# Finding a wanted formation energy among crystals of four elements

Calculations with LDA in ABINIT are run on 12 crystals of four elements, one after the other, until one has a formation energy of -0.61 eV/atom within 0.10 eV/atom.

For each candidate, the volume per atom from earlier calculations is shown in the table.

| candidate | structure | volume per atom (Å³) |
|---|---|---|
| SrHf2PbO6 | P4/mmm | 13.34 |
| ZrTiPb2O6 | P4mm | 12.99 |
| ScGaIn2O6 | R3 | 11.27 |
| SrTi2PbO6 | Fm-3m | 11.58 |
| SnPb2SeS2 | P-3m1 | 25.14 |
| AlInCu2Te4 | I-4 | 27.34 |
| Sr2ZrTiO6 | Fm-3m | 12.52 |
| Si2SnPbO8 | Cmmm | 10.07 |
| Al2InAsP2 | I-4m2 | 22.19 |
| Sn3TeSeS | P3m1 | 26.09 |
| SrZr2PbO6 | Fm-3m | 13.80 |
| Sc6InSnC2 | Fm-3m | 17.56 |

Among crystals of four elements, earlier results link a larger volume per atom to a higher formation energy in most cases. We use this to choose.

The search begins with Sn3TeSeS. The calculated formation energy is -0.41 eV/atom. This is too high. A crystal with a smaller volume per atom is next: SnPb2SeS2, with 25.14 Å³. It gives -0.55 eV/atom. This is the crystal sought. The search ends after two runs.